## Thickness of a film with (010) faces as a control parameter for the density of states near the Fermi level of W2Mo (Fmmm)

For W2Mo (Fmmm), the thickness of a film with (010) faces required to bring the density of states near the Fermi level to 0.734 states/eV per atom, within 0.010 states/eV per atom, was established by a series of PBE calculations with VASP. Only the settings 4.5, 6.8, 9 and 11.3 Å could be sampled in the calculations.

At 4.5 Å, a value of 0.989 states/eV per atom was obtained. The first run sat at the edge of the available settings and exceeded the target. The search therefore moved inward to 6.8 Å, where the result was 0.908 states/eV per atom. The last step went in the right direction but not far enough, so 9 Å was tried next. It gave 0.862 states/eV per atom. Since the previous change was insufficient though correct in direction, the next run was made further on, at 11.3 Å, yielding 0.729 states/eV per atom. This is within the tolerance, and the search was therefore ended.